Zr2CN (P4/mmm): search over strain along [100] under uniaxial stress for a target Fermi velocity

I want to find the strain along [100] under uniaxial stress at which the Fermi velocity of Zr2CN (P4/mmm) reaches 7.884 ×10⁵ m/s, within 0.006 ×10⁵ m/s, using LDA calculations in FLEUR. Geometries: relaxed earlier with PBEsol, then kept fixed for these calculations. The settings open to me are 0, +0.75, +1.5 and +2.25 %, and nothing else.

Starting at 0 %, I get 8.021 ×10⁵ m/s. My starting point was already at the end of the range, and the result there was too high. That leaves only one direction to go, so the next run was +1.5 %, which gave 7.896 ×10⁵ m/s. Closer, but not there yet. Going further in the same direction, +2.25 % gives 7.882 ×10⁵ m/s. Good enough: the result is within tolerance, and I made three runs in total. I estimate by interpolation that exactly 7.884 ×10⁵ m/s lies at about +2.143 %.